Among 9 point defects in crystals that contain aluminium, one with a change in volume per atom of -4.26 % is sought. The tolerance is 0.05 %. Candidates are calculated one after the other with GFN1-xTB in tblite 0.8.0.

Earlier calculations give the distance to the site's neighbours of each candidate. The table lists them.

```
candidate,crystal structure,defect,mean distance to neighbours (Å)
Al2In5AsP6,Imm2,"Hg-doped, cell of 28 atoms",2.64
Al4GaInAs2P4,C2,"S-doped, cell of 36 atoms",2.50
Al4InAs2P3,R3m,"Se-doped, cell of 30 atoms",2.52
Al3Ga4SbAs6,I-4m2,8.33% C,2.10
AlGaIn2As4,P3m1,"Zn-doped, cell of 32 atoms",2.51
Al2Ga2AsP3,Amm2,12.5% Cd,2.67
Al4SbAsP2,R3m,"Te-doped, cell of 32 atoms",2.62
GaAlAs2,Cm,"Se-doped, cell of 32 atoms",2.55
Al2GaInAsP3,Cm,"Zn-doped, cell of 48 atoms",2.51
```

Among point defects in crystals that contain aluminium, a larger distance to the site's neighbours mostly goes with a larger change in volume per atom. Earlier results show this. The choice of candidate follows from it.

1. The search starts with Se-doped Al4InAs2P3. The result is 1.59 %.
2. Too high. The next pick is Al3Ga4SbAs6 with 8.33% C, whose distance to the site's neighbours is smaller, at 2.10 Å. The result is -4.23 %.

This is the crystal sought. The search is complete.